Calculations with PBEsol in VASP 6.6.1 are used to search 9 crystals that contain tin. The target is a maximum zone-centre phonon frequency without LO shift of 658 cm⁻¹, with a tolerance of 20 cm⁻¹. One candidate is calculated at a time.

Each candidate's bulk modulus is available from earlier calculations. These values appear in the table that follows.

| candidate | structure | bulk modulus (GPa) |
|---|---|---|
| LiMgSn | half-Heusler | 36.65 |
| Si3SnO8 | Pmmm | 259.52 |
| Mg2TiSnO6 | R3 | 159.94 |
| SnSb2O6 | P-31m | 102.56 |
| MgSnN2 | R3m | 122.43 |
| LaPdSn | half-Heusler | 79.17 |
| SnPb2Se2S | I4mm | 55.54 |
| Sn4Te3Se | P4/mmm | 48.65 |
| Ti2Sn | P6_3/mmc | 125.34 |

Earlier results for crystals that contain tin show a pattern. Those with a higher bulk modulus mostly have a higher maximum zone-centre phonon frequency without LO shift. This guides the choice of candidates.

First, LiMgSn is calculated. Its maximum zone-centre phonon frequency without LO shift is 387 cm⁻¹.

The value is too low. A higher bulk modulus is called for, so SnSb2O6 comes next (102.56 GPa). The result is 631 cm⁻¹.

The last two results define a straight line. It reaches the target at a bulk modulus of about 109.85 GPa. Among those left, MgSnN2 is closest, at 122.43 GPa, and gives 663 cm⁻¹.

With this result the target is met. The search ends here.